Search over share of As replaced by Sb for Ga4As3P (P-43m). Target density: 5.29 g/cm³ within 0.01 g/cm³. Each run is an r2SCAN calculation in VASP. The available settings are 0, 33.3, 66.7 and 100 %. No others can be run.

Run 1, at 33.3 %: 5.13 g/cm³.

Below target. With one point the trend is unknown, so 100 % is tried next. Result: 5.29 g/cm³.

This lies within the tolerance. The search ends.